Calculations with CHGNet 0.3.0 in the chgnet package are used to find the biaxial strain in the (0001) plane at which the in-plane stress of Ti3SiB2 (P6_3/mmc) equals -1.694 GPa within 0.200 GPa. The available settings are -1.6, -0.8, +0.8 and +1.6 %. No other setting can be run.

First, -1.6 %: the run gives -2.630 GPa. It is known that more stretching needs more tensile stress. Because the current value is too low, the next run used +0.8 % and obtained 0.860 GPa. By a straight line through the last two runs, the target lies at about -0.96 %. Taking the nearest setting, -0.8 %, the result is -1.673 GPa. Since the result is within the tolerance, the search ends.

All runs are collected in the following table in the order they were carried out.

\begin{tabular}{lr}
\hline
strain (\%) & in-plane stress (GPa) \\
\hline
-1.6 & -2.630 \\
0.8 & 0.860 \\
-0.8 & -1.673 \\
\hline
\end{tabular}